Goal: find the biaxial strain in the (100) plane at which MnFeNi2 (Pmmm) has an in-plane stress of 3.52 GPa (±0.60 GPa). All runs used PBE in SIESTA. Runs are only available at -2, -1, +1 and +2 %.

The first run, at -1 %, gives -2.51 GPa. The value is too low, and since more stretching needs more tensile stress, the next run uses +1 %. It gives 3.72 GPa. That is close enough, so the search stops after two runs.